Among 13 crystals of space group I4/mmm that contain platinum, we look for one with a volume per atom within 0.08 Å³ of 15.56 Å³. Calculations with HSE06 in the unnamed plane-wave code are run for one candidate at a time. The following table gives the known mean atomic mass for each candidate.

```
candidate  mean atomic mass (u)
Pt                       195.08
AgPt3                    173.28
PtRh3                    125.95
CuPt8                    180.47
Al2Ni5Pt                  67.81
LiPt8                    174.18
AgPt2                    166.01
CuPt2                    151.24
Co2NiPt5                 143.99
TaPt2                    190.37
Fe2NiPt5                 143.22
AuPt2                    195.71
Fe2PdPt5                 149.19
```

In crystals of space group I4/mmm that contain platinum, as earlier results show, the volume per atom is mostly larger where the mean atomic mass is higher. This points to which candidate to take. For the first candidate, CuPt2, the calculation gives 14.14 Å³. The value falls short of the target, which points to a crystal with a higher mean atomic mass. AuPt2 has 195.71 u, and its calculation gives 15.90 Å³. From a straight line through the two latest results, we expect the target near a mean atomic mass of 187.12 u. The nearest remaining candidate is TaPt2, with 190.37 u, which gives 16.05 Å³. Contrary to expectation, the result for TaPt2 lies further from the target. The mean atomic mass is only a rough guide, and we continue. To bring the value down, we pick a crystal whose mean atomic mass is lower: AgPt3, at 173.28 u. The result is 15.57 Å³. The search is therefore complete after four runs, and this crystal is the answer.